Among 10 crystals of two elements, a crystal is sought whose effective hole mass equals 0.26 mₑ to within 0.03 mₑ. Candidates are calculated one after the other with r2SCAN in GPAW.

Earlier calculations provide the minimum direct gap for each candidate, as given in the following table.

```
candidate,structure,minimum direct gap (eV)
AlP,zinc blende,3.89
PbTe,P6_3/mmc,1.35
Si3Ge11,Cm,1.09
Li3P,P6_3/mmc,2.56
CdP2,I4_122,1.78
Bi2Se3,Pnma,1.27
SiSn,zinc blende,1.03
RbI,CsCl type,4.39
Lu2Te3,R-3c,1.70
RbCl,rock salt,5.59
```

For crystals of two elements, earlier results indicate that the effective hole mass is mostly larger where the minimum direct gap is larger. The choice of the next candidate follows this.

The first crystal calculated is RbCl, with the result 1.80 mₑ. The result lies above the target. Moving to a smaller minimum direct gap, the next candidate is Si3Ge11, at 1.09 eV, and it gives 0.11 mₑ. A straight line through the last two results puts the target at a minimum direct gap of about 1.49 eV. Of those left, PbTe comes nearest (1.35 eV), and it gives 0.21 mₑ. With the value too low, Lu2Te3 is chosen next for its larger minimum direct gap of 1.70 eV. Its result is 0.25 mₑ. The result matches the target of 0.26 mₑ, so this is the crystal that was looked for.